# Searching crystals with the half-Heusler structure that contain antimony for a target maximum zone-centre phonon frequency without LO shift

Among 11 crystals with the half-Heusler structure that contain antimony, we look for a maximum zone-centre phonon frequency without LO shift of 179.83 cm⁻¹, give or take 3.00 cm⁻¹. The candidates are calculated one after another using MACE-MPA-0 in MACE.

For each candidate, the volume per atom is known from earlier calculations and appears below.

| candidate | volume per atom (Å³) |
|---|---|
| NiSnSb | 21.773 |
| NbFeSb | 17.056 |
| MgAgSb | 23.762 |
| ScPdSb | 21.519 |
| NbRuSb | 19.682 |
| TiFeSb | 17.422 |
| VFeSb | 16.199 |
| ScPtSb | 21.601 |
| DyNiSb | 21.464 |
| GdNiSb | 21.987 |
| TaFeSb | 17.165 |

For crystals with the half-Heusler structure that contain antimony, earlier results suggest a simple guide: a larger volume per atom usually comes with a lower maximum zone-centre phonon frequency without LO shift. We start with NbRuSb, whose maximum zone-centre phonon frequency without LO shift comes out as 229.53 cm⁻¹. Too high. We move to MgAgSb, whose volume per atom is larger at 23.762 Å³, and get 149.62 cm⁻¹. A linear estimate from the last two results points to a volume per atom near 22.220 Å³. Among those left, GdNiSb is closest with 21.987 Å³, and its result is 160.99 cm⁻¹. With the result below the target, the next choice is DyNiSb, which has a smaller volume per atom of 21.464 Å³. Its result is 166.81 cm⁻¹. After four runs, the search ends without a match. Judging by the results so far and the rule that guided the search, the crystal we want should have a volume per atom between 19.682 Å³ and 21.464 Å³, but none of the untried candidates falls in that range. The closest result came from DyNiSb, at 166.81 cm⁻¹.